Tuning of the lattice parameter a of HfO2 (Pnma) by pressure

Sought is the pressure at which HfO2 (Pnma) has a lattice parameter a of 5.5459 Å, within 0.0010 Å. Calculations with PBE in Quantum ESPRESSO 7.5 are used. Only 0, 1.5, 3 and 4.5 GPa are supported as settings for new runs.

The first run, at 0 GPa, gives 5.5595 Å. It is known that pressure usually shortens the lattice parameters. With the current value too high, 3 GPa was therefore chosen next, and 5.5455 Å was obtained. This result lies within the tolerance of the target value, so no further runs were made.